Picking a crystal from crystals that contain platinum by its maximum atomic spin moment

Which of 10 crystals that contain platinum has a maximum atomic spin moment of 2.19 μB, within 0.20 μB? We calculate the maximum atomic spin moment one candidate at a time with r2SCAN in the unnamed code. Structural relaxation was done beforehand, with PBE.

For each candidate, the density of states near the Fermi level from earlier calculations is listed here.

| candidate | DOS within 0.2 eV of the Fermi level (states/eV per atom) |
|---|---|
| Mn3Co3Pt2 (P4mm) | 0.54 |
| CoNi6Pt (P4/mmm) | 1.07 |
| GdZnHgPt (F-43m) | 0.52 |
| Fe2CoPt (Immm) | 0.62 |
| Ag2Pt3Ru5 (Cmmm) | 1.06 |
| DyPtBi (half-Heusler) | 2.54 |
| Co3Ni2Pt3 (R3m) | 0.88 |
| GdMgHgPt (F-43m) | 0.55 |
| NiPt (P4/mmm) | 1.03 |
| CrCd2FePt2 (R3m) | 0.55 |

Among crystals that contain platinum, a higher density of states near the Fermi level has mostly gone with a smaller maximum atomic spin moment in earlier results, and this guides which candidate we try.

The first candidate is GdMgHgPt, with a maximum atomic spin moment of 7.09 μB. That result is too high, so a crystal with a higher density of states near the Fermi level comes next: CoNi6Pt, whose density of states near the Fermi level is 1.07 states/eV per atom. It gives 2.11 μB. The search is complete: CoNi6Pt gives 2.11 μB, found in two runs.